We seek the pressure at which WMo3Se2S6 (Cm) attains an effective hole mass of 0.71 mₑ to within 0.01 mₑ, determining it through r2SCAN+D3(BJ) calculations in GPAW. Calculations are available only at 0, 2, 4 and 6 GPa, so the answer has to be drawn from these settings.

The opening run is made at 0 GPa and returns 0.79 mₑ. A value that is too high at the very end of the range leaves only the settings on one side to be tried, and the search accordingly moved to 4 GPa, where the result was 0.66 mₑ.

On a linear estimate the target lies at about 2.5 GPa, and at 2 GPa, the nearest setting available, one obtains 0.71 mₑ. As this result falls within the tolerance around the target of 0.71 mₑ, the search stopped at this point.